The target was an ionisation energy of 4.855 eV, within 0.100 eV, and the candidates were 12 films with (100) faces. I calculated them one at a time with r2SCAN in VASP 6.6.1. I used structures that had been relaxed beforehand with LDA.

The table below lists the band gap of each candidate, taken from earlier calculations.

```
candidate,crystal structure,film,band gap (eV)
SiGeO4(100),P-42_1m,8.5 Å,3.831
TiSnO4(100),I-4m2,3.8 Å,3.550
In3SbAsP(100),Imm2,8.6 Å,1.016
ZrHfO4(100),Pmmn,7.1 Å,4.022
Mg2ZnO3(100),P2_1/m,5.1 Å,1.418
ZrO2(100),Pca2_1,7.8 Å,4.068
Bi2Se3(100),Pnma,17.5 Å,1.167
Al3As2P(100),I-4m2,3.9 Å,2.302
SiSn(100),Pmma,"16.6 Å, H-capped",0.821
CuAsS(100),Pnma,5.6 Å,0.452
GaTlSe2(100),I4/mcm,3.9 Å,1.249
NaAlSi(100),P4/nmm,4.1 Å,0.576
```

Earlier results for films with (100) faces showed that those with a larger band gap mostly had a higher ionisation energy, so I used that to guide the choice.

First I calculated CuAsS(100). Its ionisation energy was 4.586 eV. The result was below the target, so the next candidate needed a larger band gap. I chose SiSn(100) (0.821 eV), which gave 4.507 eV. The step to SiSn(100) led away from the target, against expectation, so the band gap did not tell the whole story. The search continued. Since the value was too low, I went for Bi2Se3(100), with a larger band gap of 1.167 eV. It came out at 5.393 eV. From a linear estimate based on the last two results, the target corresponded to a band gap of roughly 0.957 eV. The closest remaining candidate was In3SbAsP(100), at 1.016 eV, which gave 4.865 eV. Since that was close enough to 4.855 eV, this crystal was the one sought.